Determination of the biaxial strain in the (0001) plane that yields a prescribed Fermi velocity in AuPt (R-3m)

For AuPt (R-3m), the biaxial strain in the (0001) plane giving a Fermi velocity of 6.7 ×10⁵ m/s within 0.1 ×10⁵ m/s is searched for, using optB88-vdW as implemented in CP2K. The crystal structures had previously been relaxed with PBEsol. The settings considered here are restricted to -1.6, -0.8, 0, +0.8 and +1.6 %.

An initial run is made at 0 % and results in 6.4 ×10⁵ m/s.

The result falls short of the target. A second run, at -0.8 %, is needed to establish the direction, and it gives 6.7 ×10⁵ m/s. The result is therefore sufficiently close to the target of 6.7 ×10⁵ m/s, and no further runs were needed.